Finding the strain along [001] under uniaxial stress at which the volume per atom of Ba2ZrTiO6 (P4/mmm) is 13.50 Å³, within 0.01 Å³, took several PET-OMAD-S calculations in UPET 0.3.1, which I describe below. Bear in mind that the calculations can be set up at -1, 0, +1 and +2 % and at no other settings.

My starting point was 0 %, and the result there was 13.57 Å³. Since the value was too high and stretching a crystal usually gives it more volume, the sensible next step was -1 %. It gave 13.50 Å³. Since this lies within the tolerance, the search was complete after two runs.